Calculations with PBE in FLEUR are used to determine the shear strain between [110] and [001] at which the Fermi velocity of FeO (rock salt) equals 3.03 ×10⁵ m/s, within a tolerance of 0.01 ×10⁵ m/s. The setup permits calculations at 0, +1.12, +2.25 and +3.38 %, and no other values can be chosen.

At 0 %, the calculation yields 3.05 ×10⁵ m/s. An initial value above the target, obtained at the limit of the range, left settings on only one side to try. Next was +1.12 %: 3.03 ×10⁵ m/s. This result lies within the tolerance of the target, and the search ends here.